Using GPAW and PBE, we search for the biaxial strain in the (010) plane at which Zn3PbTe2Se2 (Cm) reaches a band gap of 0.858 eV within 0.005 eV. Before these calculations, all structures were relaxed with a different method, PBEsol. Calculations are available only at the following settings: -2.4, -1.2, 0, +1.2 and +2.4 %.

Starting at 0 %, the calculation yields 0.832 eV.
Because the result is too low and one run gives no direction, we add a run at -2.4 %, which yields 0.789 eV.
The linear estimate from the last two runs is about +1.5 %. Taking the nearest setting, +1.2 %, we find 0.858 eV.
Since this result is within the tolerance of the target, no further run is needed.